For LiH2N (I-4), the biaxial strain in the (110) plane is varied until the minimum optical phonon frequency comes to 108.58 cm⁻¹, within 2.00 cm⁻¹. The calculations use PBEsol in the unnamed code. Only the settings -4.5, -3, -1.5 and 0 % are available for runs.

A first calculation at 0 % yields 115.86 cm⁻¹. The value from the first run, taken at a range limit, exceeds the target. The search continues on the one open side with -1.5 %, which gives 107.74 cm⁻¹. This is within the tolerance, and the search ends after two runs.